Among 8 crystals of space group P6_3/m, the crystal with an elastic constant C33 of 67.6 GPa, within 8.0 GPa, was searched for by calculating candidates individually with PET-OMat-S in UPET 0.3.1. Prior calculations have established the mean nearest-neighbour distance of all the candidates, and we summarise them as follows.

```
candidate  mean nearest-neighbour distance (Å)
Si3Sb4                                    2.66
Sn3N4                                     2.05
Si3As4                                    2.42
Si3N4                                     1.74
Sr3AlN3                                   2.15
Sn3As4                                    2.68
Sr3GaN3                                   2.20
Sn3P4                                     2.55
```

Earlier data for crystals of space group P6_3/m suggest that the mean nearest-neighbour distance and the elastic constant C33 vary in opposite directions: where the mean nearest-neighbour distance is larger, the elastic constant C33 is mostly lower. The choice of candidates followed this pattern.

We began with Sr3GaN3, for which the elastic constant C33 was calculated to be 113.7 GPa.

To lower the value, a candidate with a larger mean nearest-neighbour distance was selected. Sn3P4, with 2.55 Å, gave 61.4 GPa.

As the value lies within the tolerance, this is the crystal sought, found after two runs.